### Crystals that contain cobalt: looking for a given density of states near the Fermi level

We are looking for a crystal among 11 crystals that contain cobalt whose density of states near the Fermi level is 0.96 states/eV per atom, give or take 0.02 states/eV per atom. Each candidate is calculated separately with PBE in FLEUR MaX-R8.1. Before running these calculations, we relaxed all structures with PBEsol. The following table gives the known mean atomic mass for each candidate.

```
candidate   structure  mean atomic mass (u)
Co2Cu            C2/m                  60.5
CoCuPtRu         P4mm                 104.7
Co2Pt2SiGe      P-6m2                 101.5
VCoO4            Cmmm                  29.0
AlCo2Ag3         P2/m                  78.1
FeCoNi2          Pmm2                  58.0
NbAl2Co         I-4m2                  51.5
HfCo2W         P4/mmm                 120.0
CoCu3            C2/m                  62.4
AlCo2Rh          Immm                  61.9
LaCo2B2        I4/mmm                  55.7
```

Within crystals that contain cobalt, earlier results link the two properties. Crystals with a higher mean atomic mass mostly have a higher density of states near the Fermi level, and we pick the next candidate with this in mind.

Our first candidate, AlCo2Ag3, gives a density of states near the Fermi level of 0.99 states/eV per atom.

That is too high, so we move to a crystal with a lower mean atomic mass: AlCo2Rh, at 61.9 u. It gives 0.96 states/eV per atom.

With this result, the crystal we were after has been found.